**Crystals of space group R3m screened for volume per atom**

We calculate the volume per atom of 16 crystals of space group R3m one after the other with PBEsol in Quantum ESPRESSO, until a value lies within 0.8 Å³ of 22.2 Å³. The mean atomic mass of each candidate is known in advance:

| candidate | mean atomic mass (u) |
|---|---|
| K2TaNbO6 | 44.80 |
| ZrVC | 51.39 |
| AlGa6As4P3 | 59.85 |
| Hg2AsCl | 127.89 |
| LiCoSeO | 40.21 |
| HfNb2VC4 | 57.91 |
| In4Sb2AsP | 101.09 |
| TaWCN | 97.70 |
| GeSnTeSe | 99.48 |
| Ca2BrF3 | 36.18 |
| ZnCd4Te5 | 115.30 |
| Ga4As3P | 66.83 |
| LiVSO | 26.49 |
| ZrCrCN | 42.31 |
| CdHg4S5 | 107.51 |
| Mg3ZnSiSnO8 | 29.51 |

Earlier results for crystals of space group R3m show that those with a higher mean atomic mass mostly have a larger volume per atom. This guides the choice of candidates.

For Mg3ZnSiSnO8, the first candidate, the volume per atom comes out at 10.5 Å³.

Below target, so the search moves to Ga4As3P, with a higher mean atomic mass (66.83 u), and obtains 22.0 Å³.

With this result the crystal in question is found, after two runs.